At which pressure does the lattice parameter c of AlCoAg2 (P3m1) come to 8.52 Å, within 0.01 Å? This was determined from MACE-MPA-0 calculations in MACE. Only the settings 0, 5, 10 and 15 GPa are accessible in the present set of runs.

Starting from 5 GPa, we obtain 8.61 Å. At this stage the result was too high. It is known that pressure usually shortens the lattice parameters, so 15 GPa was chosen next, giving 8.45 Å.

From a straight line through the two most recent points, the target lies at roughly 10.6 GPa. At 10 GPa, the closest setting available, we obtain 8.52 Å. With 8.52 Å at 10 GPa, the search ends after three runs.

Below, each run discussed in this section is listed in the sequence in which it was made.

| pressure (GPa) | c (Å) |
|---|---|
| 5 | 8.61 |
| 15 | 8.45 |
| 10 | 8.52 |